# Dependence of the minimum direct gap of BaSrTi2O6 (Cm) on shear strain between [100] and [010]

The question was at which shear strain between [100] and [010] the minimum direct gap of BaSrTi2O6 (Cm) comes to 2.285 eV, within 0.006 eV. We answered it with WC calculations in SIESTA. Runs can be performed at 0, +1.5, +3 and +4.5 %, and at no other setting.

The first run, at +4.5 %, gave 2.356 eV. The search began at an extreme setting. That run gave a value above the target. All remaining candidates therefore lie on one side. The next run, at +1.5 %, gives 2.238 eV. The last two runs define a straight line that meets the target at roughly +2.7 %. The nearest setting we could use was +3 %, and it gave 2.282 eV. This lies within the tolerance of the target value. No further runs are needed.